## Nb3WO8 (Immm) with the pressure varied to match a required mean nearest-neighbour distance

The exercise asked at which pressure the mean nearest-neighbour distance of Nb3WO8 (Immm) reached 1.951 Å, within 0.004 Å. Calculations with PET-MAD-S 1.6 in UPET 0.3.1 were used to answer it. Calculations were limited to the settings 0, 5, 10 and 20 GPa.

A first run was made at 0 GPa. It gave 1.991 Å. Given a value that was too high, and given that pressure usually brings the atoms closer together, the search moved to 5 GPa. The calculation returned 1.976 Å. Drawing a straight line through the last two results, we estimated the target at about 13.3 GPa. We ran at 10 GPa, the nearest available setting, and obtained 1.963 Å. That step moved in the right direction but fell short, so we went on to 20 GPa and obtained 1.942 Å. Between 10 GPa and 20 GPa there were no further settings to try. The target, 1.951 Å, lay between their results, and both missed it by more than the tolerance. The closest result was 1.942 Å, from 20 GPa. A linear interpolation reached the target at about 15.7 GPa.